For HfB2 (P6/mmm), the question is which pressure brings the mean nearest-neighbour distance to 2.0216 Å, within 0.0010 Å. Runs with PET-OMAD-S in UPET settle it. Calculations are available only at the following settings: 0, 2.5, 5 and 10 GPa.

The search starts at 0 GPa, where the calculation gives 2.0367 Å. It helps here to recall that pressure usually brings the atoms closer together. The value obtained so far is too high, so the next run uses 5 GPa, on the side this indicates, and yields 2.0223 Å. That is within the tolerance, and the search stops here.